### Searching crystals that contain tantalum for a wanted density of states near the Fermi level

Here we ask which of 11 crystals that contain tantalum comes within 0.02 states/eV per atom of a density of states near the Fermi level of 1.28 states/eV per atom. Calculations with WC in GPAW are run for one candidate after another. Before these calculations, all structures were relaxed with PBE.

We already know the mean atomic mass of all candidates, as the following table shows.

```
candidate          mean atomic mass (u)
TaNbS5 (Pm)                       62.02
TaCoSi2Ge2 (R3m)                  73.55
ZrTaC2 (Pmm2)                     74.05
HfTi2TaSi4 (Pmmm)                 70.94
TaNbC2 (P-6m2)                    74.47
ZrTa2C3 (P-3m1)                   81.53
TaNbAl6 (C2/m)                    54.47
TiTaRu4 (F-43m)                  105.52
TaMoN2 (P-6m2)                    76.23
Ta2Si3C5 (P3m1)                   50.62
TaSiC2 (P3m1)                     58.26
```

Earlier results for crystals that contain tantalum show that those with a higher mean atomic mass mostly have a higher density of states near the Fermi level as well. We use this to guide the choice among the candidates.

The first candidate is TaNbC2, and its density of states near the Fermi level comes out at 0.43 states/eV per atom. We are too low, which points to a crystal with a higher mean atomic mass. With 81.53 u, ZrTa2C3 fits, and it gives 0.30 states/eV per atom. With ZrTa2C3 we ended up further from the target, contrary to the rule of thumb. Clearly mean atomic mass does not decide everything, and we continue. We are too low, which points to a crystal with a higher mean atomic mass. With 105.52 u, TiTaRu4 fits, and it gives 1.28 states/eV per atom. This is the crystal that meets the target, found after three runs.